### Selection of a crystal with a given transverse speed of sound from crystals of the WC type

Objective: identify which of 12 crystals of the WC type has a transverse speed of sound of 4.00 km/s, within 0.06 km/s. The transverse speed of sound is calculated for one candidate at a time with PBEsol in Quantum ESPRESSO.

Values of mean nearest-neighbour distance for all candidates are available from earlier calculations and are given in the table.

| candidate | mean nearest-neighbour distance (Å) |
|---|---|
| ZrSe | 2.72 |
| MoP | 2.44 |
| NbAs | 2.61 |
| NbS | 2.50 |
| LiIr | 2.64 |
| ZrTe | 2.90 |
| HfS | 2.58 |
| WP | 2.45 |
| TaN | 2.22 |
| TiSe | 2.57 |
| TiS | 2.45 |
| WC | 2.19 |

In earlier results for crystals of the WC type, crystals with a larger mean nearest-neighbour distance mostly had a lower transverse speed of sound, and this is used to direct the search.

Run 1, ZrSe: 3.32 km/s. The value is too low. TiSe, with its smaller mean nearest-neighbour distance of 2.57 Å, is calculated next and yields 3.77 km/s. Assuming a linear relation between the last two points gives 2.49 Å. The remaining candidate closest to this in mean nearest-neighbour distance is NbS (2.50 Å). Its value is 3.98 km/s. The value lies within the tolerance around the target of 4.00 km/s, so this crystal is the one sought.